Identification of a crystal with a given minimum direct gap among crystals that contain germanium

Among 11 crystals that contain germanium, one with a minimum direct gap of 0.9 eV, within 0.1 eV, was sought. The minimum direct gap was calculated for one candidate at a time with Quantum ESPRESSO 7.5 at the PBEsol level. The mean atomic mass, already known for each candidate, is listed in the following table.

```
candidate           mean atomic mass (u)
SiGeAs2O (Cc)                       53.3
GePbSeS (Pmc2_1)                    97.7
Cd2SiGeO6 (R3)                      42.2
Zr2GeO6 (C222)                      39.0
HfSiGe4N8 (R3m)                     43.5
Si3GeSn2 (I-4m2)                    65.7
Mg4Si2GeSnO12 (P1)                  26.8
GePbB2O6 (R-3)                      39.7
Li8GeO6 (R-3)                       14.9
Ti2GeO6 (C222)                      29.4
Zr2HfGeO8 (Pmm2)                    46.8
```

For crystals that contain germanium, it was found earlier that the minimum direct gap is mostly smaller where the mean atomic mass is higher. This trend is used in selecting candidates.

For Cd2SiGeO6, calculated first, the result was 2.1 eV. The value exceeds the target. Accordingly, SiGeAs2O, whose mean atomic mass is higher at 53.3 u, was calculated next and yielded 1.0 eV. This crystal is therefore the one that was sought, and the search is ended.